Search among crystals of space group P6/mmm that contain bismuth for a crystal with the wanted formation energy

This search goes through 11 crystals of space group P6/mmm that contain bismuth one at a time, calculating the formation energy with PBE in Quantum ESPRESSO 7.5, until one reaches -0.5983 eV/atom within 0.0090 eV/atom.

The table below gives the mean nearest-neighbour distance of every candidate, taken from earlier calculations.

| candidate | mean nearest-neighbour distance (Å) |
|---|---|
| BaBi2 | 3.394 |
| Mg2Bi | 3.115 |
| HgBi2 | 3.286 |
| Pb2Bi | 3.329 |
| Zn2Bi | 2.760 |
| In2Bi | 3.250 |
| AgBi2 | 3.216 |
| Cd2Bi | 3.084 |
| AuBi2 | 3.161 |
| TlBi2 | 3.355 |
| MgBi2 | 3.279 |

For crystals of space group P6/mmm that contain bismuth, earlier data show a lower formation energy mostly accompanying a larger mean nearest-neighbour distance. That trend informs which candidate comes next. A first run on In2Bi returns a formation energy of 0.0621 eV/atom. Too high. Moving to a larger mean nearest-neighbour distance, we try TlBi2 (3.355 Å), which gives -0.0057 eV/atom. That is too high, so a crystal with a larger mean nearest-neighbour distance is next: BaBi2, whose mean nearest-neighbour distance is 3.394 Å. It gives -0.5952 eV/atom. That is the one. Three runs in all.